This search looks for the pressure that gives GeSe4C (C2/m) a lattice parameter a of 11.02 Å ± 0.08 Å. The runs are made with PBEsol in the unnamed plane-wave code. Results can be obtained at 0, 1.5, 3 and 6 GPa only.

The search starts at 0 GPa. The result is 11.61 Å. So far the value is too high. It is known that pressure usually shortens the lattice parameters. This points to 1.5 GPa as the next setting. The result is 11.07 Å. This meets the target of 11.02 Å. The search took two runs.